To find which of 10 crystals that contain gallium has an estimated Vickers hardness of 6.2 GPa within 0.2 GPa, I calculated the estimated Vickers hardness for one candidate at a time with PET-OMat-S in UPET.

Here are the volumes per atom of the candidates, taken from calculations done before:

```
candidate    structure  volume per atom (Å³)
Al3GaP2N2           Pm                15.193
Al3Ga2As4P         R3m                23.065
Ga2In3As3P2       Imm2                25.913
Al2Ga4As3P3         Cm                22.247
Al3GaB2As6          Cm                20.094
AlGa3InAs5         R3m                24.896
Al3Ga2As5          R3m                23.651
Ga8Sb7P           P3m1                28.769
GaIn5N6           P31m                15.283
Ga2BSb2As         Imm2                23.750
```

For crystals that contain gallium, previous results suggest that the volume per atom and the estimated Vickers hardness tend to move in opposite directions. So a candidate with a larger volume per atom is likely to have a lower estimated Vickers hardness.

Starting with Al3GaP2N2, the result is 10.0 GPa.

The result is above the target, so I moved to a crystal with a larger volume per atom, namely Ga2BSb2As (23.750 Å³). That gives 5.2 GPa.

Fitting a straight line to the last two results gives a volume per atom of about 21.967 Å³. The remaining candidate closest to that is Al2Ga4As3P3 (22.247 Å³), and it comes out at 6.5 GPa.

Drawing a straight line through the last two points, the target sits near a volume per atom of 22.594 Å³. The closest remaining crystal is Al3Ga2As4P, at 23.065 Å³, which gives 6.2 GPa.

So this crystal is the one, found after four runs.